You vary the share of W replaced by Zr for W7Mo (P-4m2) until its lattice parameter a comes to 5.11 Å within 0.01 Å. The calculations run in VASP 6.6.1 with PBEsol. Only the settings 0, 3.57, 7.14 and 14.29 % are available for runs.

The search begins at 3.57 %, which gives 5.06 Å. This lies too low. To learn which way the value moves, a second run at 7.14 % follows, giving 5.07 Å. The direction is right and the step too small. A run at 14.29 %, further on, gives 5.11 Å. This lies within the tolerance, so the search stops.